For Ce2AsICl2 (P4mm), we search for the strain along [001] under uniaxial stress at which the density equals 6.08 g/cm³ within 0.01 g/cm³. All runs use PBEsol in VASP. Only 0, +1, +2 and +3 % are available as settings for the runs.

At 0 %, the first calculation yields 6.16 g/cm³. We know that stretching a crystal usually lowers its density. With the current value too high, this points to +2 %, which yields 6.11 g/cm³. A linear estimate puts the target at about +3.2 %. The closest available setting is +3 %, which yields 6.08 g/cm³. That is close enough to the target 6.08 g/cm³, and the search ends. It takes three runs in total.